Search over biaxial strain in the (001) plane for GaP (zinc blende): the minimum direct gap should come to 1.83 eV within 0.01 eV. Calculations: PBEsol+D3(BJ), Quantum ESPRESSO. Structures were relaxed beforehand with PBEsol. Runs are limited to -3, -2, -1 and 0 %.

The first run, at 0 %, gives 1.81 eV.

With the first run at one end of the range and its value too low, there is only one direction left to search. -2 % comes next and yields 1.91 eV.

Bracketed by -2 % and 0 %. Next run at -1 %, between them, gives 1.86 eV.

The search ends without a match. -1 % and 0 % are neighbours among the available settings, and their results bracket 1.83 eV without either falling within the tolerance. Closest is 0 %, with 1.81 eV. Linear interpolation puts the target at about -0.4 %.